**Tuning the band gap of SrZr2PbO6 (P4/mmm) by pressure**

For SrZr2PbO6 (P4/mmm), we search for the pressure that gives a band gap of 3.25 eV within 0.01 eV. The runs use PBE in VASP 6.6.1. Calculations are available only at 0, 3, 6, 9 and 12 GPa.

Run one uses 0 GPa and gives 3.04 eV. The search began at an end of the available settings. That result falls short of the target. The next candidate is 6 GPa, on the only side left. It yields 3.15 eV.

The last two runs suggest, by a straight line, about 11.5 GPa. The closest setting we can use is 12 GPa. It yields 3.25 eV. The result lies within the tolerance. The search ends after three runs.